Among 8 crystals of space group R3m that contain selenium, the target is an effective hole mass of 0.27 mₑ to within 0.01 mₑ. Calculations use PBEsol+D3 in SIESTA and treat one candidate at a time.

Earlier calculations give the minimum direct gap of each candidate, listed below.

| candidate | minimum direct gap (eV) |
|---|---|
| ZnCd3SeS3 | 1.3 |
| Mg5Se2S3 | 2.7 |
| MgZnSe2 | 1.8 |
| MgZn4SeS4 | 1.9 |
| Al2TeSe | 1.3 |
| InSbSe3 | 0.6 |
| In2SeS | 0.4 |
| Al2SeS | 2.4 |

Earlier results for crystals of space group R3m that contain selenium show that those with a larger minimum direct gap mostly have a larger effective hole mass. This guides the choice of candidates. For Al2TeSe, the first candidate, the effective hole mass comes out at 0.31 mₑ. Too high. Next is InSbSe3, whose minimum direct gap is smaller at 0.6 eV. Result: 0.28 mₑ. This crystal fits the requirement within the tolerance, which completes the search after two runs.